Which thickness of a film with (110) faces brings the electron affinity of AlN (zinc blende) to 2.59 eV? We accept results within 0.02 eV. Each run is done with VASP at the LAK level. All calculations start from structures relaxed with r2SCAN. The list of possible settings is fixed: 6.2, 9.3, 12.4 and 15.5 Å. Runs at other settings are not possible.

The first run, at 6.2 Å, gives 2.92 eV.

Run one sat at the edge of the available settings. The value it gave was too high. So the search can only move one way from here. Next up is 9.3 Å, which gives 2.70 eV.

The last step went the right way but not far enough. The next run is further on, at 15.5 Å. It gives 2.55 eV.

The target lies between the results at 9.3 Å and 15.5 Å. So the next run is at 12.4 Å, between them. It gives 2.60 eV.

The result falls within the tolerance. The search is done, with four runs in total.